For HfPtS4 (P2/m), we search for the biaxial strain in the (100) plane at which the mean nearest-neighbour distance equals 2.464 Å within 0.001 Å. All runs use rev-vdW-DF2 in Quantum ESPRESSO. The set of possible settings consists of -2.4, -1.2, 0, +1.2 and +2.4 % and nothing in between.

The search begins at 0 %, which gives 2.453 Å. We know that stretching a crystal usually moves its atoms apart. With the current value too low, this points to +2.4 %, which yields 2.464 Å. The result meets the target 2.464 Å within the tolerance, and we stop here after two runs.